The question here is the biaxial strain in the (0001) plane at which the volume per atom of Mg (hcp) comes to 21.72 Å³, within 0.07 Å³. It is answered by calculations with PET-OMAD-S in UPET. Calculations can be done at -2, -1, 0, +1 and +2 % and at no other setting.

The search begins at +2 %, with a result of 23.06 Å³. It is known that stretching a crystal usually gives it more volume. With the current value too high, the search continues at +1 %, which yields 22.74 Å³.

A straight line through the last two runs reaches the target at about -2.2 %. The nearest setting available is -2 %, which gives 21.72 Å³. The result lies close enough to 21.72 Å³, so the search stops after three runs.